Which thickness of a film with (100) faces brings the surface energy of NbAsP (C2/m) to 1.327 J/m²? We accept results within 0.008 J/m². Each run is done with GPAW 26.7.0 at the PBE level. Runs can be done at 4, 8, 12.1 and 16.1 Å and nowhere else. Any answer has to come from one of these settings.

Starting point: 12.1 Å. This gives 1.463 J/m².

Too high so far. We do not yet know which way to move, so we test 8 Å. This gives 1.425 J/m².

Not far enough yet. Continuing in the same direction, we try 4 Å. This gives 1.331 J/m².

That is close enough to 1.327 J/m². We stop after three runs.

All runs from this page are collected here. They appear in the order they were made.

| thickness (Å) | surface energy (J/m²) |
|---|---|
| 12.1 | 1.463 |
| 8 | 1.425 |
| 4 | 1.331 |